GeSnO2 (P4/nmm): choice of biaxial strain in the (001) plane for a target volume per atom

This entry looks for the biaxial strain in the (001) plane at which GeSnO2 (P4/nmm) has a volume per atom of 14.24 Å³, within 0.06 Å³. The runs use LDA in CP2K. Calculations can be run at -3, -1.5, 0, +1.5 and +3 % and at no other settings.

The first calculation is done at 0 %. It gives 14.90 Å³. So far the result is too high. Since stretching a crystal usually gives it more volume, the search moves to −3 %. The value there is 14.26 Å³. This is within the tolerance of the target. The search ends.